The goal is the biaxial strain in the (0001) plane that brings the density of ScTiAlBiO6 (R3) to 6.07 g/cm³, within 0.01 g/cm³. We calculate with CHGNet 0.3.0 in the chgnet package. Runs exist only at the following settings: -1.6, -0.8, 0, +0.8 and +1.6 %.

A first run at 0 % returns 5.99 g/cm³.

The current value is too low, and stretching a crystal usually lowers its density. The search therefore continues with −1.6 %, where it finds 6.07 g/cm³. This value falls within the tolerance of the target, so the search ends here after two runs.